We want to know the biaxial strain in the plane normal to [001] at which Cu2ZnSnS4 (I-4) has a band gap of 0.52 eV, to within 0.01 eV. The runs below were done with r2SCAN in the unnamed code. Calculations are available only at the following settings: -1.12, 0, +0.88, +1.23 and +4.26 %.

A first calculation at 0 % yields 0.47 eV. The result is below the target. A single run does not tell us the direction, so a second one follows at +1.23 %, giving 0.42 eV. Drawing a straight line through the last two results, we expect the target at about -1.23 %. The run at -1.12 %, the nearest setting we can use, gives 0.53 eV. The result lies within the tolerance, and no further runs are needed.